Among 14 crystals of four elements, we look for one with a formation energy of -1.5526 eV/atom within 0.1000 eV/atom, calculating the formation energy with PBE in GPAW for one candidate at a time.

We start from the known mean atomic mass of the candidates, listed below.

```
candidate           mean atomic mass (u)
Li4Mg2SnPb (R-3m)                  50.28
HfNbSiC (P4/mmm)                   77.87
MnAl9HgMo (P-6m2)                  49.53
LaLuAl2O6 (R32)                    46.38
Sr2TiIrO6 (P4/mbm)                 51.13
HfNbCN (P-6m2)                     74.35
ZrTiZn2O6 (R3)                     36.58
CaZnAsI (Pmm2)                     76.82
TiAlWMo (F-43m)                    88.66
MnTl2CoBr6 (P-3m1)                100.21
LaCuSbO (P4/nmm)                   85.05
YMg4NbO8 (I-4)                     29.07
BaTiAl2O6 (P4/mmm)                 33.52
Zr2HfCN2 (Imm2)                    66.83
```

Earlier results for crystals of four elements show that those with a higher mean atomic mass mostly have a higher formation energy. This guides the choice of candidates.

Our first calculation, for HfNbSiC, gives a formation energy of -0.1055 eV/atom. The value exceeds the target, so we move to LaLuAl2O6, whose mean atomic mass of 46.38 u is lower. It gives -3.1928 eV/atom. The last two results, joined by a straight line, point to a mean atomic mass of about 63.11 u. Among the candidates left, Zr2HfCN2 with 66.83 u is nearest, and its result is -1.5259 eV/atom. With this value within the tolerance, the search has found its crystal after three runs.